CsSnBr3 (cubic perovskite): adjusting strain along [110] under uniaxial stress to reach a set uniaxial stress

At what strain along [110] under uniaxial stress does CsSnBr3 (cubic perovskite) have a uniaxial stress of -0.34 GPa, within 0.03 GPa? PBE runs in VASP 6.6.1 are used to find out. The available settings are -2, -1, +1 and +2 %, and nothing in between can be run.

A first calculation at +2 % returns 0.33 GPa. So far the result is too high, and more stretching needs more tensile stress. That points to -1 %, which gives -0.16 GPa.

From the last two runs, a linear estimate gives roughly -2.1 %. -2 % is the nearest setting on offer, and it yields -0.33 GPa. Here the search ends, since the result is within the tolerance.